### Screening crystals of space group I-4m2 by volume per atom

Calculations with PET-OMAD-S in UPET are used to find which of 9 crystals of space group I-4m2 reaches a volume per atom of 24.8 Å³, within 0.2 Å³. We go through the candidates one by one. We start from what is known. The following table lists the mean atomic mass of each candidate.

| candidate | mean atomic mass (u) |
|---|---|
| Ge2Pb3C | 129.8 |
| Al2GaSbAs2 | 65.9 |
| SnBiSbS4 | 82.5 |
| AlIn2P3 | 58.3 |
| BeCd2Te2S | 86.8 |
| MgCd4Se5 | 86.9 |
| Al5SbAs2P2 | 46.8 |
| InGeSbS4 | 62.5 |
| LaYV2O8 | 38.1 |

In earlier results for crystals of space group I-4m2, crystals with a higher mean atomic mass mostly show a larger volume per atom. The choice of candidate follows this trend.

We start the search with Ge2Pb3C and obtain 26.8 Å³. We are above the target, so the next crystal should have a lower mean atomic mass. MgCd4Se5 fits, with 86.9 u, and gives 27.7 Å³. The result for MgCd4Se5 moved away from the target, against the rule of thumb. So the mean atomic mass is not all that matters. The search goes on. We are above the target, so the next crystal should have a lower mean atomic mass. Al2GaSbAs2 fits, with 65.9 u, and gives 24.8 Å³. We are now within the tolerance, so this is the crystal the search was meant to find.